We look for the pressure that brings the density of SbSeS (C2/m) to 5.42 g/cm³, allowing a deviation of 0.01 g/cm³. Each run uses PBE+D3(BJ) in VASP. The available settings are 0, 0.5, 1 and 1.5 GPa, and no other values can be run.

A first run is made at 0 GPa, and it gives 5.34 g/cm³.

The value so far is too low. Since pressure raises the density, the next setting to try is 1 GPa, which gives 5.50 g/cm³.

The linear estimate from the last two runs is about 0.50 GPa. The closest setting we can use is 0.5 GPa, and there the result is 5.42 g/cm³.

This meets the target of 5.42 g/cm³ within the tolerance, and the search ends.

Every calculation mentioned above appears in the table below, listed in the order it was run.

```json
[
  {"pressure (GPa)": 0, "density (g/cm³)": 5.34},
  {"pressure (GPa)": 1, "density (g/cm³)": 5.50},
  {"pressure (GPa)": 0.5, "density (g/cm³)": 5.42}
]
```